The goal is a mean nearest-neighbour distance of 1.8996 Å for CaNi2O4 (I4_1/a), within 0.0005 Å. We vary the biaxial strain in the (001) plane and calculate each setting with PBEsol in Quantum ESPRESSO 7.5. We can run the calculations only at 0, +1.2, +2.4 and +3.6 %.

We begin with 0 %, which gives 1.8904 Å. So far the result is too low. We know that stretching a crystal usually moves its atoms apart, so the next run uses +1.2 % and gives 1.8973 Å. The last step goes the right way but not far enough, so we continue to +2.4 %. It gives 1.8997 Å. This meets the target of 1.8996 Å within the tolerance, which ends the search after three runs.